I ask at which share of N replaced by S the lattice parameter c of GaInN2 (R3m) reaches 16.8978 Å, within 0.0900 Å, and answer it with PBEsol calculations in VASP. For this question I am restricted to runs at 0, 7.14, 12.5 and 25 %.

I start at 12.5 % and obtain 17.0785 Å.

This lies too high, but from one point I cannot tell which way the setting should move. A second run at 25 % gives 18.3323 Å.

That moved away from the target. I go to the other side, to 7.14 %, and get 16.8437 Å.

This meets the target of 16.8978 Å within the tolerance, so no further run is needed.